### Finding the share of Mo replaced by Ta that gives Nb2WMo2 (Fmm2) the wanted lattice parameter a

Using PBE in VASP, we looked for the share of Mo replaced by Ta at which the lattice parameter a of Nb2WMo2 (Fmm2) comes to 3.224 Å, allowing a deviation of 0.003 Å. The available runs are restricted to 0, 25, 50, 75 and 100 %, and intermediate settings were not computed.

At 50 %, the starting point, the result is 3.237 Å.

Since the value is too high and one run cannot tell which way to go, we checked 0 % as well and found 3.211 Å.

The last two runs, joined by a straight line, suggest roughly 25 %, and the nearest setting we could use, 25 %, yields 3.224 Å.

The result falls within the tolerance, so no further runs are needed. In total the search took three runs.